## Finding a crystal with a chosen formation energy among crystals that contain niobium

This section searches 13 crystals that contain niobium for a formation energy of -0.94 eV/atom, with a tolerance of 0.10 eV/atom. The formation energy is calculated for each candidate in turn, with SevenNet-0 in SevenNet.

The following values of mean nearest-neighbour distance come from earlier calculations on the candidates.

```
candidate    structure  mean nearest-neighbour distance (Å)
TaNbCo2         P4/mmm                               2.6081
TiNbC2          P4/mmm                               2.2096
Hf2TiNbSi4          Pm                               2.5404
LiNbO3            C2/m                               2.0062
NbN            WC type                               2.2468
Na3NbO8          I-42m                               1.7788
SrLi2TaNbO7     P4/mmm                               2.0580
Nb2VCN2          P-3m1                               2.1418
HfNb2O6       P4_2/mnm                               2.0436
Ba2ScNbO6         Pmm2                               2.1746
Hf2Ti2NbN5        Imm2                               2.1855
NbAlCo2         P4/mmm                               2.5846
BaScNbSnO6         R3m                               2.1389
```

For crystals that contain niobium, earlier results suggest that the formation energy is mostly higher where the mean nearest-neighbour distance is larger. The choice of candidates follows this trend.

1. The first candidate is Hf2Ti2NbN5, with a formation energy of -1.64 eV/atom.
2. To bring the value up, a crystal with a larger mean nearest-neighbour distance is chosen: NbN, at 2.2468 Å. It gives -0.99 eV/atom.

With this result the target is met, and the search among the crystals is complete.